The aim is to find, among 9 crystals that contain scandium, one with a density of states near the Fermi level of 0.395 states/eV per atom (tolerance 0.009 states/eV per atom). Candidates are calculated one by one using PBE+rVV10L in VASP 6.6.1. The crystal structures had been relaxed beforehand with PBEsol, not with the method used for these calculations. Known values of mean atomic mass for all candidates:

```
candidate           mean atomic mass (u)
YScFe4 (F-43m)                     59.54
La2ScTiO6 (P4/mmm)                 46.66
Sc2AlP3 (P-6m2)                    34.97
Sc2AlAs3 (P-6m2)                   56.94
La2ScRuO6 (P4/mmm)                 51.98
ScN (rock salt)                    29.48
Sc2AlSb3 (P-6m2)                   80.36
ScTaGa2As2 (F222)                  85.87
Sc2AlBi3 (P-6m2)                  123.97
```

The choice was guided by earlier results for crystals that contain scandium: where the mean atomic mass is higher, the density of states near the Fermi level is mostly higher as well.

1. Starting with Sc2AlAs3, the calculated density of states near the Fermi level is 0.198 states/eV per atom.
2. As the result falls short of the target, the next candidate has a higher mean atomic mass. Sc2AlSb3 (80.36 u) yields 0.323 states/eV per atom.
3. On a linear estimate the target corresponds to a mean atomic mass of about 93.85 u. Among those left, ScTaGa2As2 lies closest with 85.87 u. Its result is 0.396 states/eV per atom.

The result lies within the tolerance, which makes this the crystal being looked for.